To find a density of states near the Fermi level of 0.71 states/eV per atom, within 0.02 states/eV per atom, among 9 crystals of space group I4mm that contain germanium, we calculate the density of states near the Fermi level of single candidates in turn, with PBEsol in FLEUR.

For every candidate the mean atomic mass is known beforehand, and we list it below.

| candidate | mean atomic mass (u) |
|---|---|
| TaWGe | 145.8 |
| NiMoGe | 75.8 |
| LaIrGe3 | 109.8 |
| HfMoGe | 115.7 |
| SrCuGe3 | 73.8 |
| SrAuGe3 | 100.5 |
| LaFeGe3 | 82.5 |
| MoSiGe | 65.6 |
| SrAgGe3 | 82.7 |

Among crystals of space group I4mm that contain germanium, a higher mean atomic mass has mostly gone together with a higher density of states near the Fermi level in earlier results, and this guides our choice.

We begin with SrAgGe3, for which the calculation gives 0.26 states/eV per atom.

We fall short of the target, so the next candidate is TaWGe, with a higher mean atomic mass of 145.8 u. Its result is 0.73 states/eV per atom.

This crystal meets the requirement, which completes the search.